To find the biaxial strain in the (0001) plane that gives Pt2SbAs (P-6m2) a density of 12.43 g/cm³ (within 0.02 g/cm³), I ran a series of SevenNet-0 calculations in SevenNet. The set of settings is fixed at -2, -1, 0, +1 and +2 %, and runs outside that set are not possible.

At 0 % the result is 12.25 g/cm³. The value so far is too low. Since stretching a crystal usually lowers its density, the next setting to try is −1 %, which gives 12.35 g/cm³. A straight line through the last two runs reaches the target at about −1.8 %. The nearest available setting is −2 %, which gives 12.42 g/cm³. This result is close enough to 12.43 g/cm³, and the search ends after three runs.